## Mean nearest-neighbour distance of LaYO3 (P3m1) as a function of biaxial strain in the (0001) plane, and where it meets the target

For LaYO3 (P3m1), the aim is to find the biaxial strain in the (0001) plane at which the mean nearest-neighbour distance becomes 2.3039 Å, within 0.0010 Å. This was done with rev-vdW-DF2, using VASP. I should say that runs are possible at -3.6, -2.4, -1.2 and 0 % and at nothing in between.

The first setting tried was -2.4 %, and it gave 2.3104 Å. The value so far is too high. Since stretching a crystal usually moves its atoms apart, the next setting belongs on the side that corrects this, so I tried -3.6 %, which gives 2.3034 Å. This result is close enough to 2.3039 Å, so no further runs are needed. The search took two runs in total. Interpolating between the runs, exactly 2.3039 Å would be reached at about -3.51 %.